**Tuning the mean nearest-neighbour distance of CoNiPt2Si2 (R3m) through the pressure**

For CoNiPt2Si2 (R3m), I determine with PBEsol calculations in SIESTA the pressure at which the mean nearest-neighbour distance comes to 2.303 Å within 0.002 Å. The settings available to me were 0, 3, 6 and 12 GPa, and I have no results in between.

At 0 GPa, the first calculation yields 2.314 Å.
At this point my result was too high. It is known that pressure usually brings the atoms closer together, so the next setting I chose was 3 GPa, and it yielded 2.304 Å.
This matches the target of 2.303 Å within the tolerance, so I stopped the search after two runs.